The biaxial strain in the (100) plane required for Ca2SiO4 (I4/mmm) to have a static permittivity of 16.8, within a tolerance of 0.1, is found through a series of r2SCAN calculations in the unnamed plane-wave code. Calculations are available only at the settings -1, 0, +1 and +2 %.

A first calculation at 0 % yields 14.8. To learn which way to move from a value below the target, a second calculation is carried out at +2 %. It gives 16.8. This value lies within the tolerance of the target, so the search stops here.